At which biaxial strain in the (0001) plane does the mean nearest-neighbour distance of BaCd2P2 (P-3m1) reach 2.788 Å, within 0.002 Å? We answer this with PBE calculations in VASP. The available runs cover -2.4, -1.6, -0.8 and 0 % and no other settings.

We start at -1.6 % and obtain 2.772 Å. The current result is too low, and stretching a crystal usually moves its atoms apart. The next run therefore uses 0 % and yields 2.803 Å. From a linear estimate on the last two points, the target lies at about -0.77 %. The run at the nearest setting, -0.8 %, gives 2.788 Å. The target of 2.788 Å is met within the tolerance, so no further run is needed.